The aim is to identify, among 9 crystals of space group Imm2, a crystal whose Debye temperature is 870.92 K to within 30.00 K. Candidates are calculated one after another with PBEsol using VASP 6.6.1.

Earlier calculations give the following values of mean nearest-neighbour distance for the candidates.

```
candidate,mean nearest-neighbour distance (Å)
VMoN2,2.10
Ga2In3As5,2.51
SiC3,1.62
AlIn2Sb3,2.72
Al3Sb2P,2.47
Al2GaSb2P,2.47
Mg3Te2Se,2.65
Al2GaSbP2,2.43
In3AsP2,2.56
```

The choice of candidate is guided by earlier results for crystals of space group Imm2: where the mean nearest-neighbour distance is larger, the Debye temperature is mostly lower.

For SiC3, the first crystal calculated, the Debye temperature is 1450.74 K. The value is above the target. Next comes a crystal with a larger mean nearest-neighbour distance: Al2GaSbP2, at 2.43 Å. Its result is 380.61 K. On a straight line through the last two points, the target corresponds to a mean nearest-neighbour distance of approximately 2.06 Å. The nearest remaining crystal, VMoN2 (2.10 Å), gives 874.78 K. The search is complete: VMoN2 reaches 874.78 K, within the tolerance.